# Which of the crystals of space group P4/mmm has the bulk modulus we need

To find a crystal with a bulk modulus of 57.7 GPa (within 10.0 GPa) among 12 crystals of space group P4/mmm, I ran PBEsol calculations in VASP, one candidate after another. For each candidate, the volume per atom is known from earlier work, and I've listed it below.

| candidate | volume per atom (Å³) |
|---|---|
| YSc5N6 | 11.8 |
| Pb4TeSe2S | 29.1 |
| Co2IrSi3 | 11.3 |
| CaPbTe2 | 32.6 |
| NbMoN2 | 10.2 |
| Ba2ZrHfO6 | 14.5 |
| Cd3SnSe4 | 23.3 |
| K2TaSbO6 | 12.6 |
| Ca2TiSnO6 | 12.2 |
| SrCaF4 | 14.6 |
| WMo3 | 15.4 |
| TiAl3 | 16.1 |

I chose candidates with one trend in mind: in earlier results for crystals of space group P4/mmm, those with a larger volume per atom tend to have a lower bulk modulus.

The search began with CaPbTe2, giving 42.6 GPa. With the result too low, I turned to Cd3SnSe4, which has a smaller volume per atom (23.3 Å³), and obtained 66.6 GPa. This crystal fits the target, so no further candidates needed checking.